This search sought the pressure giving AlBiO3 (R3m) a volume per atom of 10.94 Å³, within 0.03 Å³. All runs used PET-MAD-S 1.6 with UPET. Runs were possible only at 0, 2.5, 5 and 7.5 GPa.

The search started at 0 GPa, which gave 11.16 Å³. It is known that pressure lowers the volume per atom. Because the current value was too high, 2.5 GPa was chosen next. It gave 10.95 Å³. The tolerance was met at this point, and the search for 10.94 Å³ was complete.